The question is which share of Cl replaced by I brings the mean nearest-neighbour distance of KCl (rock salt) to 3.3694 Å, within 0.0200 Å. Calculations with PBEsol in CP2K 2026.2 answer it. Runs are possible only at 0, 25, 50, 75 and 100 %.

Starting at 0 % yields 3.1359 Å. The first setting lay at the edge of the range. The resulting value was too low. The search could only continue in one direction. It continued with 25 %. The value there is 3.2640 Å. The linear estimate from the last two runs is about 46 %. The closest setting on offer is 50 %. The result is 3.3663 Å. The result lies within the tolerance. No further runs are needed.